### Search among crystals that contain boron for a crystal with the wanted formation energy

Candidates come from a set of 10 crystals that contain boron, and r2SCAN+rVV10 calculations in VASP give the formation energy of each in turn until one reaches 0.28 eV/atom, within 0.03 eV/atom.

We already know the mean atomic mass of each candidate. The values follow.

```
candidate,mean atomic mass (u)
In3B3PN5 (P3m1),40
InB2PN2 (I-4m2),33
Ga3B3PN5 (P3m1),29
Al3B3PN5 (P3m1),18
AlB3Sb2N2 (P3m1),41
AlBAsN (Cm),32
GaBN2 (Aem2),27
B3SbN2 (R32),30
InBN2 (Pmm2),38
LaB6 (Pm-3m),29
```

For crystals that contain boron, earlier results indicate that the mean atomic mass and the formation energy mostly rise together. The search therefore picks candidates by their mean atomic mass.

1. A calculation on LaB6 opens the search and returns −0.63 eV/atom.
2. Since the value is too low, the next choice is In3B3PN5, with a higher mean atomic mass of 40 u. The calculation returns −0.03 eV/atom.
3. The result lies below the target. We move to a higher mean atomic mass and take AlB3Sb2N2 (41 u), which yields 0.28 eV/atom.

With this result, the crystal matches the target, and the search finishes.